### Silver-doped crystals: screening by change in volume per atom

Target: a change in volume per atom of 2.908 % ± 0.100 %, sought among 15 silver-doped crystals. Each candidate is a separate PET-MAD-S 1.6 calculation in UPET 0.3.1.

The candidates and their distances to the site's neighbours, as obtained in earlier calculations, are as follows:

```
candidate    crystal structure                      defect  mean distance to neighbours (Å)
Ti4O5                     I4/m  Ag-doped, cell of 36 atoms                             2.33
Ta2Si                   I4/mcm  Ag-doped, cell of 24 atoms                             3.03
Sr2InPd2                  C2/c  Ag-doped, cell of 30 atoms                             2.82
GaCd2CuS4                I-42m  Ag-doped, cell of 40 atoms                             2.55
KNaLi6Pb2O8                 P1  Ag-doped, cell of 36 atoms                             2.28
NiPtSiGe                Pmn2_1  Ag-doped, cell of 32 atoms                             2.67
SrTiO3        cubic perovskite  Ag-doped, cell of 40 atoms                             2.80
InPt5P                  P4/mmm  Ag-doped, cell of 28 atoms                             2.86
Ir3Mo                 P6_3/mmc  Ag-doped, cell of 24 atoms                             2.77
CoSi2                 fluorite  Ag-doped, cell of 24 atoms                             2.51
Li2CdAu                Heusler  Ag-doped, cell of 32 atoms                             2.67
Al2CuRh                   Pmm2  Ag-doped, cell of 24 atoms                             2.67
CdPb3Te4                  R-3m  Ag-doped, cell of 32 atoms                             3.09
Zn4Cd2SeS5                P3m1  Ag-doped, cell of 36 atoms                             2.55
HfN                  rock salt  Ag-doped, cell of 54 atoms                             2.40
```

Earlier work on silver-doped crystals suggests that their distances to the site's neighbours and changes in volume per atom mostly move in opposite directions, a larger distance to the site's neighbours going with a smaller change in volume per atom. That guided the selection here.

Ag-doped Al2CuRh is calculated first and gives 2.076 %.

To bring the value up, a candidate with a smaller distance to the site's neighbours is needed. Ag-doped GaCd2CuS4, whose distance to the site's neighbours is 2.55 Å, gives 1.419 %.

The rule of thumb fails for Ag-doped GaCd2CuS4: its result is further from the target than before. Distance to the site's neighbours therefore cannot be the only factor, and the search continues. As the result falls short of the target, the next candidate has a smaller distance to the site's neighbours. Ag-doped Ti4O5 (2.33 Å) yields 2.868 %.

This crystal is therefore the one sought, and the search ends here.